The task is to identify which of 10 crystals of space group R3 that contain oxygen has a Young's modulus of 54 GPa within 4 GPa. Candidates are calculated one after another with MACE-MPA-0+D3(BJ), using MACE 0.3.16. Values of volume per atom from earlier calculations are given below for all candidates.

| candidate | volume per atom (Å³) |
|---|---|
| NaLiTa2O6 | 11.4 |
| ScAl2GaO6 | 9.6 |
| LuGa3O6 | 10.6 |
| LaScAlBiO6 | 12.2 |
| LaScAl2O6 | 10.5 |
| MgTiCdSnO6 | 11.7 |
| RbLiNb2O6 | 16.1 |
| LuScAl2O6 | 9.9 |
| Lu3YO6 | 13.6 |
| Lu2GaInO6 | 12.3 |

Candidates were chosen with reference to earlier results for crystals of space group R3 that contain oxygen, which show that a larger volume per atom mostly goes with a lower Young's modulus. For LuGa3O6, the first candidate, the Young's modulus is calculated to be 189 GPa. As the value exceeds the target, a candidate with a larger volume per atom is chosen, namely Lu3YO6 (13.6 Å³), which yields 196 GPa. Contrary to the expected trend, the value for Lu3YO6 lies further from the target. This shows that the volume per atom is not the only relevant factor, and further candidates are calculated. Since the value is too high, the search moves to a larger volume per atom. For RbLiNb2O6, with 16.1 Å³, 53 GPa is obtained. As this value lies within the tolerance of the target, the search among the crystals was concluded with this candidate.